### Biaxial strain in the (0001) plane needed for a given volume per atom in K4BrCl3 (R-3m)

The question here is at which biaxial strain in the (0001) plane the volume per atom of K4BrCl3 (R-3m) reaches 32.27 Å³, within 0.05 Å³. It is answered with PBEsol calculations in the unnamed plane-wave code. For this question the available runs cover 0, +1, +2 and +3 % only.

The opening run is made at +1 % and comes out at 31.84 Å³. The value so far is too low, and since stretching a crystal usually gives it more volume, the next setting to try is +2 %, which gives 32.12 Å³. A linear estimate from the last two results puts the target near +2.5 %, so the next run is at +3 %, the closest setting available, and gives 32.38 Å³. No available setting reaches the target of 32.27 Å³ within the tolerance. It falls between the results of the neighbours +2 % and +3 %, of which +3 %, with 32.38 Å³, is the closer. Joining the two results with a straight line puts the target at approximately +2.6 %.